Screening crystals of two elements by elastic constant C12

Among 12 crystals of two elements, we look for an elastic constant C12 of 34.89 GPa, with a tolerance of 8.00 GPa. The elastic constant C12 is calculated with LDA in CP2K, one crystal after another.

Earlier calculations give the volume per atom for every candidate, as listed here.

<table>
<tr><th>candidate</th><th>structure</th><th>volume per atom (Å³)</th></tr>
<tr><td>SiC</td><td>zinc blende</td><td>10.1</td></tr>
<tr><td>Ge5C3</td><td>P-43m</td><td>13.7</td></tr>
<tr><td>TiC</td><td>rock salt</td><td>9.6</td></tr>
<tr><td>LaBi</td><td>rock salt</td><td>34.5</td></tr>
<tr><td>SiGe7</td><td>P-43m</td><td>21.5</td></tr>
<tr><td>LaSe</td><td>rock salt</td><td>26.9</td></tr>
<tr><td>Ca2Sn</td><td>antifluorite</td><td>33.8</td></tr>
<tr><td>CaTe</td><td>rock salt</td><td>30.2</td></tr>
<tr><td>BN</td><td>R3m</td><td>8.7</td></tr>
<tr><td>GaN</td><td>P-6m2</td><td>13.0</td></tr>
<tr><td>SnC</td><td>P6_3mc</td><td>15.2</td></tr>
<tr><td>ZnNi3</td><td>Cu3Au type</td><td>10.6</td></tr>
</table>

Earlier work on crystals of two elements shows that their elastic constants C12 mostly fall as their volumes per atom grow, so the volume per atom of a candidate is a fair guide to its elastic constant C12.

For CaTe, the first candidate, the elastic constant C12 is 14.86 GPa. We need a higher value, so we choose LaSe with its smaller volume per atom of 26.9 Å³. It gives 21.21 GPa. A straight line through the last two points reaches the target at a volume per atom near 19.8 Å³. The best match left is SiGe7, with a volume per atom of 21.5 Å³, which gives 47.65 GPa. To sum up the search: to reach 34.89 GPa, the wanted crystal would need a volume per atom somewhere between 21.5 Å³ and 26.9 Å³. This follows from the rule we used and from the results we already have. Among the candidates not yet tried, none has a volume per atom in that range, so we end the search here. The best we reached was 47.65 GPa, for SiGe7.